### The elastic constant C13 of crystals that contain hafnium and the choice of a crystal

Among 12 crystals that contain hafnium, we look for one whose elastic constant C13 is 121 GPa, to within 4 GPa. Each candidate is calculated in turn with optB88-vdW, using CP2K 2026.2.

The following table gives, for each candidate, the mean nearest-neighbour distance obtained in earlier calculations.

```
candidate  structure  mean nearest-neighbour distance (Å)
Hf3SeS5           R3                                 2.55
HfTe2      CdI2 type                                 2.91
HfSnS4         P-3m1                                 2.59
HfTiCN        P4/mmm                                 2.21
ZrHfCN          P3m1                                 2.30
HfS2          P6_3mc                                 2.55
Hf2CN4         P-3m1                                 1.72
HfTiC2        P4/mmm                                 2.25
HfSnSe4        P-3m1                                 2.73
Hf2Pd         I4/mmm                                 2.89
Ba2HfO4       I4/mmm                                 2.27
Hf3Te5Se          R3                                 2.81
```

Within crystals that contain hafnium, earlier results show a larger mean nearest-neighbour distance mostly paired with a lower elastic constant C13, and this is what guides the choice here. First we calculate HfTe2, which gives 11 GPa. This is too low, so the next candidate should have a smaller mean nearest-neighbour distance: HfTiC2, with a mean nearest-neighbour distance of 2.25 Å. It gives 105 GPa. A straight line through the last two results puts the target at a mean nearest-neighbour distance of about 2.14 Å. Of the remaining candidates, HfTiCN comes nearest, at 2.21 Å, and it gives 114 GPa. Since the value is too low, the next candidate is Hf2CN4, with a smaller mean nearest-neighbour distance of 1.72 Å. Its result is 118 GPa. The result meets the target of 121 GPa within the tolerance, and this crystal is the one sought.